MgAl2O4 (spinel): setting the volume per atom by changing the strain along [110] under uniaxial stress

For MgAl2O4 (spinel), the strain along [110] under uniaxial stress is changed until the volume per atom is 9.36 Å³, within 0.01 Å³. All runs are done with LDA in VASP. Only the values -1, 0, +1 and +2 % can be sampled in the calculations.

We start at 0 %. The result is 9.28 Å³.

The last value was too low. It is known that stretching a crystal usually gives it more volume. This points to +2 % as the next setting. The run gave 9.36 Å³. The value is within the tolerance. No further runs are needed. The search took two runs.